## Search over the strain along [001] under uniaxial stress for a target Fermi velocity of Al2NiCu (P4/mmm)

Calculations with PBEsol in VASP 6.6.1 were used to establish the strain along [001] under uniaxial stress at which Al2NiCu (P4/mmm) attained a Fermi velocity of 9.29 ×10⁵ m/s, with a tolerance of 0.01 ×10⁵ m/s. The grid of settings comprised 0, +1, +2 and +3 % only.

Starting at 0 %, we obtained 9.34 ×10⁵ m/s.

The starting run was made at the end of the available range, and its value was too high. Only settings on one side were left, and +1 % was tried next. It gave 9.29 ×10⁵ m/s. This lay close enough to the target of 9.29 ×10⁵ m/s, and the search stopped after two runs.